Which of the crystals that contain potassium has the wanted band gap

Which crystal, of 11 crystals that contain potassium, reaches a band gap of 1.79 eV, within 0.07 eV? Candidates are calculated singly with PBE in GPAW 26.7.0.

The table lists the formation energy of each candidate, taken from earlier calculations.

| candidate | structure | formation energy (eV/atom) |
|---|---|---|
| K2SnBr6 | P2_1/c | -1.3007 |
| KHfPBr2 | P-6m2 | -1.2247 |
| KInSe2 | I-42d | -0.8928 |
| K4AgAuAs2 | C2/m | -0.4701 |
| K2PtI6 | Fm-3m | -0.8842 |
| KNaTa2O6 | P4/mmm | -2.6296 |
| KLaAl2As2 | Pm | -0.4906 |
| KTaO3 | cubic perovskite | -2.6437 |
| K4ZnBiAs | R3m | -0.4117 |
| K2LaLuS4 | C2/m | -1.8813 |
| KNa2Nb3S9 | P3m1 | -0.9042 |

Earlier results for crystals that contain potassium show that those with a higher formation energy mostly have a smaller band gap. This guides the choice of candidate.

1. First: KNa2Nb3S9. Result: 0.47 eV.
2. The last result is too low. A lower formation energy points to K2LaLuS4 (-1.8813 eV/atom), which gives 2.43 eV.
3. The last two results, joined by a straight line, reach the target at a formation energy of about -1.5622 eV/atom. Of those left, K2SnBr6 (-1.3007 eV/atom) is closest. It gives 1.81 eV.

A match. Search finished after three runs.